Screening crystals of two elements for a wanted density

Out of 11 crystals of two elements, we want the one with a density of 3.7 g/cm³ within 0.2 g/cm³. The density comes from BLYP+D3 calculations in VASP, done candidate by candidate.

The candidates and their known mean atomic mass are listed in the table below.

| candidate | structure | mean atomic mass (u) |
|---|---|---|
| Cu2O | Pn-3m | 48 |
| ZrO2 | Pca2_1 | 41 |
| In2Au | antifluorite | 142 |
| Au2Pb | cubic Laves | 200 |
| FeI2 | CdI2 type | 103 |
| SnS2 | CdI2 type | 61 |
| VS2 | CdI2 type | 38 |
| ZrO2 | P4_2/nmc | 41 |
| Al2O3 | R-3 | 20 |
| TaSe2 | CdI2 type | 113 |
| TlF | Fmmm | 112 |

For crystals of two elements, earlier results show a density that is mostly higher where the mean atomic mass is higher. We let this guide which candidate to try.

We start with SnS2, which gives 4.2 g/cm³.

Too high. The next candidate is Cu2O, with a lower mean atomic mass of 48 u, and it gives 5.9 g/cm³.

This goes against our rule of thumb: Cu2O took us away from the target. So the mean atomic mass is only a rough guide, and the search goes on. To bring the value down we choose a lower mean atomic mass: Al2O3 has 20 u and gives 3.7 g/cm³.

That is close enough to 3.7 g/cm³, and this crystal is the one we were after.